Looking through crystals that contain lutetium for a target maximum zone-centre phonon frequency without LO shift

This search goes through 13 crystals that contain lutetium, calculating one maximum zone-centre phonon frequency without LO shift at a time with SevenNet-l3i5 in SevenNet, until one comes within 20.0 cm⁻¹ of 116.1 cm⁻¹.

The mean nearest-neighbour distance of each candidate is known from earlier calculations and is listed below.

| candidate | mean nearest-neighbour distance (Å) |
|---|---|
| Lu4Ti3O12 (R-3) | 2.01 |
| Lu2ScAlO6 (R3) | 2.02 |
| Lu2GaInO6 (R3) | 2.09 |
| LuY5Ta2O14 (C2/m) | 2.10 |
| LuScSi2O7 (C2) | 1.74 |
| LuScF6 (P2/m) | 2.16 |
| LuCrO3 (Pnma) | 2.05 |
| LuAl2InO6 (P4/mmm) | 1.99 |
| LaLuGa2O6 (I-42m) | 2.06 |
| LuScBi2O6 (P3m1) | 2.27 |
| LuY (CsCl type) | 3.43 |
| Ce2LuScO6 (P3m1) | 2.23 |
| LuYSi2O7 (C2/c) | 1.75 |

The choice of candidate is guided by earlier results for crystals that contain lutetium, in which a larger mean nearest-neighbour distance mostly came with a lower maximum zone-centre phonon frequency without LO shift. First, we calculate LuCrO3. The result is 670.0 cm⁻¹. Since the result is above the target, we look for a larger mean nearest-neighbour distance. LuY, at 3.43 Å, gives 103.0 cm⁻¹. With a result this close to 116.1 cm⁻¹, this crystal is the answer, found after two runs.